Matching a set volume per atom within a group of crystals that contain tin

Task: find which of 12 crystals that contain tin has a volume per atom of 15.51 Å³ within 0.50 Å³, calculating the volume per atom with PBE in VASP for one candidate at a time. Each candidate's mean atomic mass is known beforehand and given below.

```
candidate             mean atomic mass (u)
Si3GeSnPbN8 (Pm)                      42.5
MnMoSn2Pb2 (C222)                    133.8
Si4GeSnP8 (Pm)                        39.4
TiSnPb2O6 (I4/m)                      67.7
La2MnCoSn2 (P-4m2)                   104.9
Ti4Co4Sn7 (I4/mmm)                    83.9
Co3Sn2S2 (R-3m)                       68.3
Ba2MnSnO6 (P4/mmm)                    54.4
MnSnTe3 (R3)                         111.3
Li7Sn2 (Cmmm)                         31.8
Sn2AsP (P4/mmm)                       85.8
Fe6Sn3PbC (P6_3/mmc)                  82.8
```

Among crystals that contain tin, a higher mean atomic mass has mostly gone with a larger volume per atom in earlier results, and the choice follows this.

The first candidate is Ti4Co4Sn7, with a volume per atom of 17.53 Å³. The result is too high. Co3Sn2S2, with the lower mean atomic mass of 68.3 u, follows and gives 15.76 Å³. This crystal is therefore the answer, found after two runs.